At which biaxial strain in the (0001) plane does the density of Ti2O (CdI2 type) reach 5.20 g/cm³, within 0.01 g/cm³? Calculations with PET-OMAD-S in UPET answer this. Runs could be performed at -4.5, -3, -1.5 and 0 % and at no other settings.

The search begins at -1.5 %, which gives 5.30 g/cm³.

The value so far was too high. Since stretching a crystal usually lowers its density, the next run moved to 0 %, which gave 5.21 g/cm³. Since this is within the tolerance of the target value, the search was complete after two runs.